At which strain along [100] under uniaxial stress does the mean nearest-neighbour distance of CdHgO2 (P4/mmm) come to 2.3991 Å, within 0.0010 Å? Calculations with PBE in SIESTA 5.4.2 are used to answer this. Runs can be performed at 0, +0.75, +1.5 and +2.25 %, and at no other setting.

The first run, at 0 %, gives 2.4192 Å. The first run used the extreme setting at one end of the available range, and its value was already too high. Only settings on one side of it could therefore bring the value down, and the next run used +1.5 %, which gave 2.4062 Å. A straight line through the last two runs reaches the target at about +2.32 %. The nearest available setting is +2.25 %, which gives 2.3988 Å. This lies within the tolerance of the target value, and the search ends here.

Table of all runs, listed in the order in which they were carried out:

```
strain (%),mean nearest-neighbour distance (Å)
0,2.4192
1.5,2.4062
2.25,2.3988
```